Selection of a crystal from crystals that contain gallium by its band gap

This search covers 13 crystals that contain gallium. It looks for a band gap of 1.104 eV, within 0.060 eV. Each run is a PBEsol+D3(BJ) calculation in SIESTA 5.4.2 for a single candidate. The following table gives the formation energy of the candidates. These values come from earlier calculations.

```
candidate           formation energy (eV/atom)
Ga2InP3 (Imm2)                         -0.2742
GaInSb2 (P3m1)                         -0.0069
Ga5As2P3 (I-4m2)                       -0.3205
GaCuTe2 (I-42d)                        -0.0716
GaIn4Sb2As3 (Cm)                       -0.0985
Ga2SeS (Cm)                            -0.6574
GaIn3P4 (P-43m)                        -0.1791
Al4GaAs3P2 (I-4m2)                     -0.3959
AlGa6Sb2As5 (Cm)                       -0.2147
Ga2InN3 (Cm)                           -0.5916
Al4GaAs3N2 (I-4m2)                     -0.4704
GaInP2 (P3m1)                          -0.2038
GaHgSbSe (R3m)                         -0.2020
```

Earlier results for crystals that contain gallium show a trend. Those with a higher formation energy mostly have a smaller band gap. This guides the choice of candidates. Run 1: GaHgSbSe. Result: 0.000 eV. Too low. The next pick is Ga2SeS, whose formation energy is lower, at -0.6574 eV/atom. It gives 1.113 eV. This is the crystal looked for. The search concludes.